An elastic constant C12 of 27 GPa, within 1 GPa, is sought among 8 crystals of space group P-6m2. Candidates are calculated one after another with PBE+D3(BJ) in SIESTA 5.4.2.

Earlier calculations provide the mean nearest-neighbour distance of all candidates. They are collected in the table below.

```
candidate,mean nearest-neighbour distance (Å)
Cs3BrCl2,3.511
AlGaIn2O6,1.978
KPb2PCl2,3.015
KSr2AsCl2,3.107
Ga2TeSe,2.534
Rb3BrCl2,3.333
Na6BiSb,3.087
KSr2AsBr2,3.178
```

The search was guided by earlier results for crystals of space group P-6m2. In these, the elastic constant C12 is mostly lower where the mean nearest-neighbour distance is larger.

The search starts with KSr2AsBr2. The result is 23 GPa.

This is too low. A crystal with a smaller mean nearest-neighbour distance is next. This is KSr2AsCl2, with a mean nearest-neighbour distance of 3.107 Å. It gives 25 GPa.

The value is too low. The search moves to a smaller mean nearest-neighbour distance. Na6BiSb, with 3.087 Å, gives 14 GPa.

The result for Na6BiSb goes against the rule of thumb. It lies further from the target. Factors other than the mean nearest-neighbour distance matter as well. The search goes on. With the value too low, KPb2PCl2 is chosen next for its smaller mean nearest-neighbour distance of 3.015 Å. Its result is 27 GPa.

This crystal is the one sought. The search needed four runs in total.